Selection of a crystal by mean nearest-neighbour distance from crystals that contain molybdenum

This search looked for a mean nearest-neighbour distance of 2.083 Å, within 0.030 Å, among 12 crystals that contain molybdenum. The mean nearest-neighbour distance was computed candidate by candidate with r2SCAN in the unnamed code. The mean atomic mass of each candidate was already known and is listed below.

```json
[
  {"candidate": "ZrMoN2", "structure": "P-6m2", "mean atomic mass (u)": 54},
  {"candidate": "NbMo", "structure": "CsCl type", "mean atomic mass (u)": 94},
  {"candidate": "VMoN2", "structure": "P-6m2", "mean atomic mass (u)": 44},
  {"candidate": "MoB", "structure": "I4_1/amd", "mean atomic mass (u)": 53},
  {"candidate": "MoSiC2", "structure": "R3m", "mean atomic mass (u)": 37},
  {"candidate": "NbMoN2", "structure": "P-6m2", "mean atomic mass (u)": 54},
  {"candidate": "TaWMo2Si4Ge4", "structure": "Imm2", "mean atomic mass (u)": 80},
  {"candidate": "Ta3Mo", "structure": "Fm-3m", "mean atomic mass (u)": 160},
  {"candidate": "WMo", "structure": "CsCl type", "mean atomic mass (u)": 140},
  {"candidate": "V2Mo", "structure": "I4/mmm", "mean atomic mass (u)": 66},
  {"candidate": "TaMoN2", "structure": "P-6m2", "mean atomic mass (u)": 76},
  {"candidate": "W3Mo", "structure": "Fm-3m", "mean atomic mass (u)": 162}
]
```

Earlier data on crystals that contain molybdenum linked a higher mean atomic mass with a larger mean nearest-neighbour distance in most cases. This relation, limited to crystals that contain molybdenum, directed the search. Candidate 1, TaMoN2, gave a mean nearest-neighbour distance of 2.203 Å. Too high. A lower mean atomic mass was sought, and NbMoN2, at 54 u, gave 2.195 Å. Above target, so the search moved to a lower mean atomic mass: VMoN2 (44 u) gave 2.103 Å. With this result inside the tolerance, the crystal was identified and no further candidates were examined. The search used three runs.